Calculations with r2SCAN in VASP are used to find out which thickness of a hydrogen-capped film with (110) faces brings the electron affinity of SnC (zinc blende) to 2.60 eV, to within 0.04 eV. For the relaxation of the crystal structures, PBEsol was used, a different method from the one behind these values. No settings other than 3.6, 5.3, 7.1 and 8.9 Å can be used in the calculations.

The first run, at 3.6 Å, gives 1.81 eV. Since the first result was too low and it came from the setting at the very end of the range, the search had to move in the only direction left. This led to 5.3 Å, which gave 2.25 eV. The change went the right way without reaching the target. Going further, to 7.1 Å, gives 2.28 eV. The result is closer but still short of the target, so the next run is at 8.9 Å, further in the same direction. It gives 2.60 eV. The result is within the tolerance, so the search is complete after four runs.

All of these runs are collected in the following table, in the order they were carried out.

```
thickness (Å)  electron affinity (eV)
3.6                              1.81
5.3                              2.25
7.1                              2.28
8.9                              2.60
```